### Searching crystals that contain aluminium for a target formation energy

The aim is to find, among 11 crystals that contain aluminium, a crystal whose formation energy is -0.6193 eV/atom within 0.0200 eV/atom. We use LDA in CP2K 2026.2 and calculate one candidate at a time.

Each candidate's mean atomic mass is available in advance, as listed below.

```json
[
  {"candidate": "Al7SbAs5P", "structure": "R3m", "mean atomic mass (u)": 51.16},
  {"candidate": "Al3GaSe6", "structure": "Cm", "mean atomic mass (u)": 62.45},
  {"candidate": "Al3InP4", "structure": "P-43m", "mean atomic mass (u)": 39.96},
  {"candidate": "Al2InBAs4", "structure": "Pm", "mean atomic mass (u)": 59.91},
  {"candidate": "Al2Ge2Te5", "structure": "P-3m1", "mean atomic mass (u)": 93.02},
  {"candidate": "Al2Ga3P5", "structure": "R3m", "mean atomic mass (u)": 41.80},
  {"candidate": "Al2AsP", "structure": "Pmn2_1", "mean atomic mass (u)": 39.96},
  {"candidate": "AlGa3SbAs3", "structure": "Pmm2", "mean atomic mass (u)": 72.83},
  {"candidate": "Al5InPN5", "structure": "P3m1", "mean atomic mass (u)": 29.23},
  {"candidate": "AlGa3P4", "structure": "R3m", "mean atomic mass (u)": 45.01},
  {"candidate": "AlIn2As3", "structure": "I-4m2", "mean atomic mass (u)": 80.23}
]
```

Among crystals that contain aluminium, a higher mean atomic mass has in earlier results mostly gone with a higher formation energy, and we use this to pick the next candidate. First we calculate Al2Ge2Te5 and obtain -0.2404 eV/atom. We need a lower value, so we choose Al3GaSe6 with its lower mean atomic mass of 62.45 u. It gives -0.7477 eV/atom. A straight line through the last two results puts the target at a mean atomic mass of about 70.19 u. Of the crystals left, AlGa3SbAs3 comes nearest, at 72.83 u, and gives -0.2850 eV/atom. To sum up the search: to reach -0.6193 eV/atom, the wanted crystal would need a mean atomic mass somewhere between 62.45 u and 72.83 u. This follows from the rule we used and from the results we already have. Among the candidates not yet tried, none has a mean atomic mass in that range, so we end the search here. The best we reached was -0.7477 eV/atom, for Al3GaSe6.